The search covers 14 crystals of space group R-3m. Goal: a volume per atom of 9.577 Å³, within 0.900 Å³. Each candidate is run separately with PBE in SIESTA.

For all candidates, the mean atomic mass is available beforehand:

| candidate | mean atomic mass (u) |
|---|---|
| PdPt4 | 177.3 |
| KLuS2 | 69.5 |
| Sc | 45.0 |
| NiO | 37.3 |
| CaHgI2F2 | 88.7 |
| Ni3RuSi8 | 41.8 |
| Ag3Au | 130.1 |
| Hf4NbN5 | 87.7 |
| TiNbC2 | 41.2 |
| Al4CoNi3 | 42.9 |
| Hg2TeSe | 151.9 |
| FePt | 125.5 |
| Sb | 121.8 |
| CuAg3I4 | 111.8 |

The choice rests on earlier results for crystals of space group R-3m. There, the volume per atom is mostly larger where the mean atomic mass is higher. A first run on Sb returns a volume per atom of 32.114 Å³. Too high. A crystal with a lower mean atomic mass comes next: NiO, at 37.3 u. It gives 9.221 Å³. This is the crystal that was looked for.